FeNiTe2 (P-3m1): search over biaxial strain in the (10-10) plane for a target Fermi velocity

Task: find the biaxial strain in the (10-10) plane at which the Fermi velocity of FeNiTe2 (P-3m1) reached 3.02 ×10⁵ m/s, within 0.01 ×10⁵ m/s. Calculations were run with PBEsol in GPAW. Settings available for the runs: -4.5, -3, -1.5 and 0 %. Nothing in between could be run.

The first run, at -4.5 %, gave 3.21 ×10⁵ m/s. The first run had used a setting at one end of the range, and its result was too high. Only settings on one side were left, so -3 % came next. It gave 3.17 ×10⁵ m/s. The change went toward the target but did not reach it. A run further on, at -1.5 %, gave 3.10 ×10⁵ m/s. A straight line through the last two runs reached the target at about +0.2 %. The nearest available setting was 0 %, which gave 3.02 ×10⁵ m/s. This result was close enough to the target of 3.02 ×10⁵ m/s, within the tolerance, and the search was finished.